Finding the pressure at which GePb5C4 (P3m1) reaches a target lattice parameter c

For GePb5C4 (P3m1), which pressure brings the lattice parameter c to 16.27 Å? We accept a result within 0.01 Å. Calculations are done with PBEsol, using VASP. Runs are possible only at 0, 1, 2 and 3 GPa.

First run: 0 GPa. Result: 16.40 Å. So far the value is too high. Physics helps here: pressure usually shortens the lattice parameters. The next run therefore uses 2 GPa and gives 16.27 Å. That is close enough to 16.27 Å. We stop here.